Adjusting the biaxial strain in the (001) plane to give HfNbCN (P4/mmm) a chosen density

For HfNbCN (P4/mmm), the task is to find the biaxial strain in the (001) plane at which the density comes to 10.80 g/cm³, give or take 0.02 g/cm³. The runs were done with PBEsol in VASP. Keep in mind that we can only run the calculations at 0, +0.5, +1 and +1.5 %, so the answer has to be one of those settings.

Starting at 0 %, the value is 11.02 g/cm³. The current result is too high, and stretching a crystal usually lowers its density. Putting those two together, the next setting to try was +1 %. It gave 10.85 g/cm³. A linear estimate from the last two runs suggests +1.29 %. I ran the nearest available setting, +1.5 %, and got 10.77 g/cm³. Neither +1 % nor +1.5 % gives a value within the tolerance, although the target of 10.80 g/cm³ lies between their results and they are adjacent settings. The closest is +1.5 %, with 10.77 g/cm³. A linear estimate places the target at about +1.31 %.